The volume per atom of Ta6C2N (P312) should come to 13.52 Å³, within 0.03 Å³. I searched for the biaxial strain in the (0001) plane that does this, using PBE in the unnamed code. We can only run it at -1.5, -0.75, 0, +0.75 and +1.5 %.

First I tried +0.75 %. The result was 13.89 Å³. The value so far is too high. We know that stretching a crystal usually gives it more volume. So I tried 0 % next. It gives 13.77 Å³. A linear estimate from the last two runs puts the target near -1.56 %. I used -1.5 %, the closest setting available. The result was 13.52 Å³. This lies within the tolerance of the target. The search took three runs.